Target: volume per atom of 18.251 Å³ for Ga3Sb2As3N4 (P3m1), within 0.060 Å³. Setting to vary: pressure. Calculations with rVV10 in the unnamed code. The available settings are 0, 1, 2 and 3 GPa. Nothing in between can be run.

Started at 3 GPa. Result: 17.040 Å³.
2 GPa is next, because pressure lowers the volume per atom and the value so far is too low. It gives 17.301 Å³.
Still short of target. Pushed on to 1 GPa. Result is 17.773 Å³.
By a straight line through the last two points, the target lies at about 0.0 GPa. The run at 0 GPa, the closest setting available, gives 18.215 Å³.
This meets the target of 18.251 Å³. Done after four runs.

Here are the runs in the order they were done.

| pressure (GPa) | volume per atom (Å³) |
|---|---|
| 3 | 17.040 |
| 2 | 17.301 |
| 1 | 17.773 |
| 0 | 18.215 |